At what biaxial strain in the (10-10) plane does the minimum direct gap of MgZnO2 (P3m1) come to 3.049 eV (within 0.008 eV)? To find out, we ran r2SCAN calculations in the unnamed code. The available settings are -3, -2, -1 and 0 %, and no others can be run.

The first run, at 0 %, gives 3.002 eV. The first run already used the setting at one end of the range, and the result came out too low. That leaves only the settings on one side, so the next run uses -1 %, which gives 3.054 eV. This falls inside the tolerance, so the search is finished. Interpolating between the runs, we would expect exactly 3.049 eV at about -0.90 %.